The task is to find the strain along [100] under uniaxial stress at which ZrHf2TiO8 (Cmm2) has an effective hole mass of 1.960 mₑ, within 0.001 mₑ, using MS2 calculations in VASP. Before these calculations, the crystal structures had been relaxed with PBE. The calculations can only be run at a fixed set of settings: -3, -2, -1 and 0 %.

Starting at 0 %, the calculation gives 2.063 mₑ. With the first run at a limit of the range and its value too high, the remaining candidates all lie on one side. Trying -2 % next gives 1.960 mₑ. That meets the target within the tolerance, so no further runs are needed.